Which of 10 crystals that contain scandium has a minimum direct gap of 1.13 eV, within 0.06 eV? We calculate the minimum direct gap one candidate at a time with PBE in GPAW 26.7.0. Before the calculations, the structures were relaxed with PBE+D3(BJ).

The table lists the known mean atomic mass of every candidate.

| candidate | mean atomic mass (u) |
|---|---|
| ScSb3Te4Se2 (Pm) | 107.86 |
| YScO3 (P3m1) | 36.37 |
| ScBiO3 (Pmm2) | 60.39 |
| ScInO3 (P3m1) | 41.55 |
| ScTa2BiSe8 (P2) | 103.97 |
| Sc2Sb2Te3S3 (Cm) | 81.24 |
| ScTaCl8 (P2) | 50.95 |
| ScGaO3 (P3m1) | 32.54 |
| ScBi2SbTe6 (Cm) | 135.03 |
| ScInTeSe2 (R3m) | 89.06 |

Earlier results for crystals that contain scandium show that a higher mean atomic mass mostly goes with a smaller minimum direct gap. This guides the choice.

First candidate: ScInO3, with 1.24 eV.

This is too high, so we pick a crystal with a higher mean atomic mass: ScBiO3, at 60.39 u. It gives 1.14 eV.

The result meets the target of 1.13 eV, so this is our crystal.